# Searching crystals of space group Imm2 for a given shear modulus

We search 9 crystals of space group Imm2 for a shear modulus of 193.38 GPa, allowing 4.00 GPa. The candidates are calculated one after another with PET-OMAD-S, using UPET 0.3.1. For each candidate the volume per atom is already known from earlier calculations:

```
candidate   volume per atom (Å³)
Si4Ge2SnC3                 14.91
GaIn4P5                    24.27
Zn7Se6S                    21.89
TiWAsP                     15.18
Zr4HfCN4                   11.89
Si4Ge5Sn                   22.47
ScTaNb2Re2                 17.58
TaNbN2                     10.65
ZrHfV2Re2                  16.43
```

Among crystals of space group Imm2, a larger volume per atom mostly goes with a lower shear modulus, according to earlier results. We use this to choose the next candidate. The search starts with TiWAsP, which gives 103.66 GPa. Since the value is too low, we choose TaNbN2, whose volume per atom is smaller, at 10.65 Å³. Its result is 196.18 GPa. Its value matches the target of 193.38 GPa within the tolerance, and the search stops after two runs.